**Searching crystals that contain bismuth for a target formation energy**

The question is which of 12 crystals that contain bismuth reaches a formation energy of -0.309 eV/atom, within 0.050 eV/atom. I compute the candidates one by one with LDA in SIESTA.

I already have the mean atomic mass for every candidate, as listed here.

```
candidate,mean atomic mass (u)
Ca2TaBiO6 (I4/m),57
LiInBi4Sb4Te14 (P2/m),135
Mg2In2HgBi (Pm),115
In2BiSb (P-4m2),140
BaMg2Bi2 (P-3m1),121
AgAuSn6Bi2 (P2),144
Na3Bi (P6_3/mmc),69
SrBiNO2 (I4/mcm),69
Ga4Bi2AsP (Cm),100
Bi3SbTe4S2 (Cm),132
BiTeF (P6_3mc),119
GeBi2Te4 (R3m),143
```

For crystals that contain bismuth, a higher mean atomic mass has mostly gone with a higher formation energy in earlier results, and this guided my choice. Starting with BaMg2Bi2, I obtain a formation energy of -0.699 eV/atom. Too low, so next comes LiInBi4Sb4Te14 with a higher mean atomic mass of 135 u, giving -0.236 eV/atom. A linear estimate gives a mean atomic mass of about 133 u. The nearest remaining candidate is Bi3SbTe4S2 with 132 u, and its result is -0.276 eV/atom. With this result, the search is complete. This is the crystal I was after.